# A search among tin vacancies for a chosen defect formation energy

The question was which of 11 tin vacancies has a defect formation energy of 3.775 eV, within 0.300 eV. The defect formation energy had to be calculated with PBEsol in GPAW for one candidate at a time.

As a starting point, here are the outward shifts of the neighbours of the candidates from earlier calculations.

```
candidate  crystal structure                                                                 defect  mean outward shift of neighbours (Å)
GeSnO4                Pmn2_1                                           Sn vacancy, cell of 23 atoms                                   0.0
Sn3Se4S2                   –             Sn vacancy (next to 1 S and 5 Se), sheet, cell of 26 atoms                                  -0.4
Ge6SnC                  P3m1                                           Sn vacancy, cell of 31 atoms                                   0.4
CdSnO3                   R32                                           Sn vacancy, cell of 29 atoms                                   0.2
Si5Ge7Sn2               Imm2                                           Sn vacancy, cell of 27 atoms                                  -0.6
SnPbO3      cubic perovskite                                           Sn vacancy, cell of 39 atoms                                   0.0
InCuSn2P4                I-4                             Sn vacancy (site 1 of 2), cell of 31 atoms                                  -0.3
GeSnSe4                  I-4  Sn vacancy, +0.8% biaxial strain in the (001) plane, cell of 29 atoms                                  -0.5
Ge3Sn                   P3m1                   Sn vacancy (next to 1 Ge and 3 Sn), cell of 35 atoms                                  -0.6
MnAuSn          half-Heusler                                           Sn vacancy, cell of 23 atoms                                   0.0
Cu2ZnSnS4              I-42m                                           Sn vacancy, cell of 31 atoms                                  -0.2
```

In earlier results for tin vacancies, the outward shifts of the neighbours and defect formation energies mostly rise together, a larger outward shift of the neighbours going with a higher defect formation energy. I used this when choosing among the candidates.

I began with the Sn vacancy in SnPbO3, whose defect formation energy came out as 9.917 eV.

As the value was too high, I moved to the Sn vacancy in GeSnSe4, whose outward shift of the neighbours of -0.5 Å is smaller. It gave 2.532 eV.

A straight line through the last two results puts the target at an outward shift of the neighbours of about -0.4 Å. Of the candidates left, the Sn vacancy in Sn3Se4S2 comes nearest, at -0.4 Å, and it gave 2.467 eV.

The value for the Sn vacancy in Sn3Se4S2 departed from the target rather than approaching it. The outward shift of the neighbours therefore cannot be all that matters, but the search continued. To bring the value up, the next crystal needed a larger outward shift of the neighbours. I took the Sn vacancy in InCuSn2P4, with -0.3 Å, and the result was 3.566 eV.

This crystal is therefore the one sought, found after four runs.